The aim is to find the share of Ca replaced by Mg at which Ca3WO6 (P2_1/c) reaches a mean nearest-neighbour distance of 2.0204 Å, to within 0.0040 Å. We use PBEsol calculations, run in VASP 6.6.1. We can only run the calculation at 0, 33.3, 66.7, 83.3 and 100 %.

We start at 100 %, which gives 1.9557 Å. A first run at the outermost setting gave a value that was too low. The only way to go from there is toward the other end, so we tried 83.3 % next and got 1.9570 Å. The last step went the right way but not far enough, so we go further, to 33.3 %. That gives 2.0177 Å. With that, the result is within the tolerance and the search is done.